Finding the biaxial strain in the (0001) plane that gives ScZnAlO4 (R3m) a chosen volume per atom

At which biaxial strain in the (0001) plane does the volume per atom of ScZnAlO4 (R3m) reach 11.025 Å³, within 0.020 Å³? Calculations with PBEsol in VASP 6.6.1 answer this. Runs are possible at -2, -1, 0, +1 and +2 %, and not at any setting in between.

The result of the first run, at -2 %, is 10.541 Å³. Here the value is too low, and stretching a crystal usually gives it more volume. This points to -1 % as the next setting, which yields 10.668 Å³.

Following a straight line through the last two runs, the target lies near +1.8 %. The next run uses +2 %, the nearest setting, and gives 11.034 Å³. This meets the target of 11.025 Å³ within the tolerance, and no further runs are needed.